Searching silicon-doped crystals for a target substitution energy

We calculate the substitution energy of 9 silicon-doped crystals one by one with MACE-MPA-0 in MACE until one reaches -1.91 eV within 0.10 eV.

For each candidate, the change in volume per atom is already known from earlier calculations:

```
candidate   crystal structure                      defect  change in volume (%)
GaInAsP                  P3m1  Si-doped, cell of 36 atoms                  -0.7
AlCu                     C2/m  Si-doped, cell of 30 atoms                  -0.5
GaP                  wurtzite  Si-doped, cell of 36 atoms                   0.7
Na3BN2                 P2_1/c  Si-doped, cell of 24 atoms                   6.2
Ga4InCu3O8               Pmm2  Si-doped, cell of 32 atoms                  -1.7
Al3P2N                   C222  Si-doped, cell of 24 atoms                   6.7
Cu3AsS4                Pmn2_1  Si-doped, cell of 32 atoms                  -1.0
Cr3Ge2                  P-6m2  Si-doped, cell of 30 atoms                  -0.9
AlGa4N5                   R3m  Si-doped, cell of 40 atoms                  -0.9
```

The choice follows a trend from earlier results for silicon-doped crystals: where the change in volume per atom is larger, the substitution energy is mostly higher as well. We begin with Si-doped GaP, which gives 1.20 eV. This is too high, so we turn to a crystal with a smaller change in volume per atom: Si-doped Cu3AsS4, with -1.0 %, which gives -1.88 eV. With this value within the tolerance, the search has found its crystal after two runs.